This search covers 11 crystals that contain gold. We seek a bulk modulus of 180 GPa within 5 GPa. Each candidate is calculated in turn with PET-OMat-S in UPET. The formation energy of the candidates, from earlier calculations, is listed below.

| candidate | structure | formation energy (eV/atom) |
|---|---|---|
| Au5Pt3 | P4mm | 0.01 |
| CsRb3Au7Sn2 | R3m | −0.38 |
| Zn6Ni5Au | Pmmm | −0.24 |
| NaAuCl2 | P4/mmm | −0.96 |
| Ni3Au2Sn2 | Cm | −0.10 |
| Na4Au3PdPb4 | C222 | −0.26 |
| AuPtGe2Sn6 | P1 | −0.13 |
| LaMgAlAu | F-43m | −0.49 |
| Au2Pb | cubic Laves | −0.09 |
| Ce4CdCu2Au | Pmmm | −0.22 |
| CuAuPtRu | Pmm2 | 0.14 |

Among crystals that contain gold, those with a higher formation energy mostly have a higher bulk modulus, according to earlier results. The search uses this trend. The search begins with Ce4CdCu2Au, which gives 65 GPa. Below the target, the search moves to a higher formation energy and takes CuAuPtRu (0.14 eV/atom). This gives 182 GPa. This is the crystal sought. In total, two runs were made.